## Which strain along [100] under uniaxial stress gives HfO2 (Pca2_1) the wanted volume per atom

Question: for which strain along [100] under uniaxial stress is the volume per atom of HfO2 (Pca2_1) equal to 10.911 Å³, within 0.004 Å³? I settle it with calculations at the PBEsol level in Quantum ESPRESSO. Runs are only possible at -0.5, 0, +0.5 and +1 %.

The first run, at 0 %, gives 10.883 Å³.

The result is too low. I know that stretching a crystal usually gives it more volume, so the next setting is +1 %. It gives 10.937 Å³.

I draw a straight line through the last two results. It meets the target near +0.52 %, so I run at +0.5 %, the closest setting, and get 10.909 Å³.

This satisfies the tolerance, so no further run is needed.